This search addresses the biaxial strain in the (001) plane at which GeSe (rock salt) attains a density of 5.659 g/cm³ (tolerance 0.020 g/cm³), using VASP 6.6.1 at the AM05 level. No settings other than -1.5, 0, +1.5 and +3 % were available for the calculations.

An initial run at 0 % yields 5.834 g/cm³.

The value obtained so far was too high. Since stretching a crystal usually lowers its density, the search was moved to +1.5 %, where 5.668 g/cm³ was obtained.

The tolerance is therefore satisfied, and the search was completed after two runs.